Longitudinal speed of sound across crystals that contain cadmium and the search for a target value

The question here is which of 9 crystals that contain cadmium has a longitudinal speed of sound of 5.8 km/s, within 0.1 km/s. The longitudinal speed of sound is calculated with PBEsol in VASP 6.6.1, one candidate at a time. We already have the mean nearest-neighbour distance of each candidate from earlier calculations. I have listed them here:

```
candidate,structure,mean nearest-neighbour distance (Å)
Zn3CdS4,P3m1,2.3419
TiCd2SnO6,R3,2.0247
Cd4TeSeS2,Pm,2.5756
MgZnCd2Se4,Pm,2.5232
Mg2CdTe2Se,P3m1,2.6866
Ca3Tl2Cd,P-3m1,3.2726
MgIn4CdO8,F-43m,2.1337
ZnCdSn2Sb4,I-4,2.7032
ZnCdHgSe3,P3m1,2.5456
```

In earlier results for crystals that contain cadmium, the ones with a larger mean nearest-neighbour distance were mostly the ones whose longitudinal speed of sound was lower, and that guided the order of the search.

1. The first calculation, for ZnCdHgSe3, gave 3.5 km/s.
2. Since the result is below the target, I moved to a smaller mean nearest-neighbour distance and took TiCd2SnO6 (2.0247 Å), which gave 5.8 km/s.

That matches the target of 5.8 km/s within the tolerance, so this is the crystal I was looking for. It took two runs to find it.